A formation energy of 0.4782 eV/atom, to within 0.0300 eV/atom, is wanted from among 9 crystals that contain silver. The formation energy is worked out in MACE 0.3.16 with MACE-MPA-0, one crystal at a time.

The candidates, with their known mean atomic mass:

| candidate | mean atomic mass (u) |
|---|---|
| LiAg2 (P-62m) | 74.2 |
| CuAg7O4 (R-3m) | 73.6 |
| Ag6Mo (Fm-3m) | 106.2 |
| Co3Ag2Ru (P3m1) | 82.3 |
| AlCoAg (I4mm) | 64.6 |
| Ga6AgPd (P4/mmm) | 79.1 |
| Li2AgP (Cmcm) | 38.2 |
| GaAgSO (R3m) | 56.4 |
| InNiCuAg (P4/mmm) | 86.2 |

Earlier results suggest a rule for crystals that contain silver. Those with a higher mean atomic mass mostly show a higher formation energy, and the next candidate is picked accordingly.

For LiAg2, the first candidate, the formation energy is -0.1763 eV/atom.

The result falls short. Choosing a higher mean atomic mass leads to Ag6Mo (106.2 u), which gives 0.4974 eV/atom.

This is the crystal that was looked for, so the search ends here.